## GaSb (wurtzite): setting the band gap by adjusting the thickness of a film with (10-10) faces

The aim was a band gap of 0.65 eV for GaSb (wurtzite), within 0.04 eV, by adjusting the thickness of a film with (10-10) faces. All runs were PBE calculations in SIESTA 5.4.2. Bear in mind that the only settings available for runs are 3.8, 7.6, 11.4 and 15.2 Å.

The first run, at 3.8 Å, gave 1.24 eV.

The first run used a setting at one end of the range, and its result was too high. That leaves only the settings on one side, so I tried 7.6 Å next, which gave 0.64 eV. That falls within the tolerance, so no further runs were needed.